Among 12 crystals that contain fluorine, we look for one with a mean nearest-neighbour distance of 2.014 Å, within 0.020 Å. Each candidate is calculated in turn with PBE+D4 in CP2K 2026.2.

The candidates and their known mean atomic masses are as follows.

```
candidate  structure  mean atomic mass (u)
BaCdCl2F2       R-3m                  59.8
Cs2RbAgF6      Fm-3m                  57.3
ZnF2          rutile                  34.5
AgF        rock salt                  63.4
CdF2          rutile                  50.1
K2NaBiF6      P4/mmm                  42.4
RbF        rock salt                  52.2
MgF2          rutile                  20.8
Sr2NF           R-3m                  52.1
K4LiInF8        C2/m                  30.7
CaCdF4          R-3m                  38.1
HgF2          rutile                  79.5
```

Within crystals that contain fluorine, earlier results link a higher mean atomic mass to a larger mean nearest-neighbour distance in most cases. This points the search to the next candidate.

1. The first candidate is K2NaBiF6, with a mean nearest-neighbour distance of 2.370 Å.
2. The last value is too high. A lower mean atomic mass points to MgF2, at 20.8 u, which gives 2.014 Å.

The search stops here, since this crystal meets the requirement. It took two runs.